Choosing the pressure that gives SnAsF (half-Heusler) its target lattice parameter a

Problem: at which pressure does the lattice parameter a of SnAsF (half-Heusler) reach 6.17 Å, to within 0.01 Å? This is answered by calculations with PBE in CP2K. Only 0, 1.5, 3 and 6 GPa may be used as settings for the runs.

We start at 0 GPa and obtain 6.26 Å. So far the result is too high, and pressure usually shortens the lattice parameters. This points to 3 GPa, where we obtain 6.17 Å. This is within the tolerance of the target, so the search ends here.